To determine at which pressure the mean nearest-neighbour distance of HfWO5 (I4mm) comes to 1.8578 Å (within 0.0010 Å), we performed a series of PBE calculations with SIESTA. Runs can be carried out only at 0, 1.5, 3, 4.5 and 6 GPa, with no intermediate settings.

We began at 0 GPa, which yields 1.8752 Å.

So far the value is too high. It is known that pressure usually brings the atoms closer together, and the search therefore continues with 3 GPa, for which we obtain 1.8637 Å.

A straight line through the last two runs reaches the target at about 4.5 GPa. The nearest available setting is 4.5 GPa, which gives 1.8583 Å.

With this result inside the tolerance, the search stops, having taken three runs in total.